The aim is to find the biaxial strain in the (0001) plane at which Sc2AlBiO6 (R3) has a band gap of 2.73 eV, within 0.02 eV. The runs were made with PBEsol in VASP 6.6.1. Runs are possible at -2, -1, 0, +1 and +2 %, and not at any setting in between.

At -1 %, the first run yields 2.83 eV. This lies above the target. To see which way the value moves, a second run is made at -2 %, which gives 2.91 eV. A straight line through the last two runs reaches the target at about +0.2 %. The nearest available setting is 0 %, which gives 2.73 eV. This is close enough to the target to fall within the tolerance, and the search finishes with three runs.